Among 14 crystals that contain tungsten, I searched for one whose maximum zone-centre phonon frequency without LO shift is 310 cm⁻¹ to within 10 cm⁻¹. Each candidate was calculated separately with PET-OMat-S in UPET 0.3.1.

Earlier calculations provide the volume per atom for all candidates. I list them here.

| candidate | structure | volume per atom (Å³) |
|---|---|---|
| Ta3VWC5 | R3m | 10.67 |
| WSnS4 | P-4m2 | 21.33 |
| Hf2W2N5 | C2/m | 11.52 |
| WMoSi2Ge2 | C2/m | 14.48 |
| Ta2Nb2WB5 | R-3m | 12.00 |
| TiWSi2Ge2 | F222 | 14.72 |
| HfWMo2N2 | P4mm | 12.63 |
| WN | NiAs type | 10.20 |
| W2MoSi4Ge2 | C2 | 14.19 |
| Ti3W3SiGe2 | P-62m | 15.59 |
| AlCo4W | F-43m | 11.80 |
| CoWSi2 | P4/mmm | 12.75 |
| WSnSe5 | I4mm | 48.13 |
| W3MoSi6Ge2 | C2/m | 14.07 |

Earlier results for crystals that contain tungsten link the two properties: a larger volume per atom mostly means a lower maximum zone-centre phonon frequency without LO shift. I pick the candidate accordingly. I started with W2MoSi4Ge2 and obtained 397 cm⁻¹. Since the value exceeds the target, I took WSnS4, whose volume per atom is larger at 21.33 Å³. The result was 411 cm⁻¹. For WSnS4 the value moved the wrong way, so the volume per atom is only a rough guide. The search continued. Since the value exceeds the target, I took WSnSe5, whose volume per atom is larger at 48.13 Å³. The result was 313 cm⁻¹. That matches the target of 310 cm⁻¹ within the tolerance, so this is the crystal I was after.